This entry searches 10 films that contain nickel for a maximum atomic spin moment of 0.82 μB, within 0.09 μB. Each candidate is calculated in turn with PBEsol in GPAW.

Below is the density of states near the Fermi level for every candidate. These values were calculated earlier.

\begin{tabular}{lrrr}
\hline
candidate & crystal structure & film & DOS within 0.2 eV of the Fermi level (states/eV per atom) \\
\hline
Ni3AuPd2(100) & – & 13 Å, Au at the surface & 1.4 \\
Fe2NiPt3(110) & – & 11 Å, Ni at the surface & 0.8 \\
Fe5Ni2(100) & C2/m & 12.2 Å & 1.1 \\
NiCu4Ru2(001) & – & 8 Å, Ru at the surface & 1.3 \\
Sc2InFeNi(100) & – & 7 Å, Fe at the surface & 1.2 \\
Fe2Ni(0001) & CdI2 type & 9.7 Å & 1.2 \\
NiPt(110) & P4/mmm & 11.4 Å & 1.5 \\
Co4NiPt2(100) & C2/m & 12.7 Å & 1.2 \\
CoNi2O3(10-10) & P-3m1 & 5.0 Å & 1.1 \\
MnCoNiPd(110) & Pmm2 & 8.5 Å & 1.0 \\
\hline
\end{tabular}

Earlier results for films that contain nickel show that a higher density of states near the Fermi level mostly goes with a smaller maximum atomic spin moment. This guides the choice of candidates.

1. The first candidate is Co4NiPt2(100). Its maximum atomic spin moment comes out at 1.92 μB.
2. This is too high. A crystal with a higher density of states near the Fermi level is next: Ni3AuPd2(100), with 1.4 states/eV per atom. It gives 0.83 μB.

This is within tolerance. The search ends with Ni3AuPd2(100), at 0.83 μB, after two runs.